**Finding the biaxial strain in the (0001) plane that gives SnPb4TeSe4 (R3m) a chosen volume per atom**

Our task is to find the biaxial strain in the (0001) plane for which the volume per atom of SnPb4TeSe4 (R3m) comes to 29.70 Å³, allowing a deviation of 0.03 Å³. The calculations are done with rev-vdW-DF2 in VASP. Runs were not possible at arbitrary settings. We could use -2.25, -1.5, -0.75 and 0 % and no others.

At 0 %, the starting point, the calculation yields 29.92 Å³.

The result so far is too high. Since stretching a crystal usually gives it more volume, the next setting should lie on the side that corrects this, so we ran −0.75 %, which gave 29.71 Å³.

This result meets the target within the tolerance, so we stopped the search at this point.